We look for a crystal among 13 crystals of space group Cc with a minimum direct gap of 4.99 eV, to within 0.10 eV. Each candidate is calculated separately, using HSE06@PBE in GPAW. We did not relax the structures with the same method: that step was done with r2SCAN.

We already have the mean atomic mass for all candidates, as listed here.

```
candidate  mean atomic mass (u)
SiGeSnO6                     35
Mg2HfGeO6                    40
Si3Ge3N8                     30
LiAsSe2                      60
SnSiO4                       35
SnO2                         50
SiGeO4                       27
AgHgSbS3                     88
Si5GeN8                      23
Mg2SiGeO6                    25
ZnInSiN3                     42
MgZn3O4                      36
AlGaO3                       29
```

Among crystals of space group Cc, a higher mean atomic mass has mostly gone with a smaller minimum direct gap in earlier results, and the search uses this to choose the next candidate.

Our first calculation, for AlGaO3, gives a minimum direct gap of 5.23 eV.

Since the value is too high, we pick Si3Ge3N8, whose mean atomic mass is higher at 30 u. The calculation gives 5.10 eV.

That is too high, so the next candidate has a higher mean atomic mass: SnSiO4, with 35 u. It gives 5.10 eV.

Too high, so we choose a higher mean atomic mass. The next candidate is Mg2HfGeO6 (40 u), which gives 5.03 eV.

With 5.03 eV, Mg2HfGeO6 meets the target. In total we needed four runs.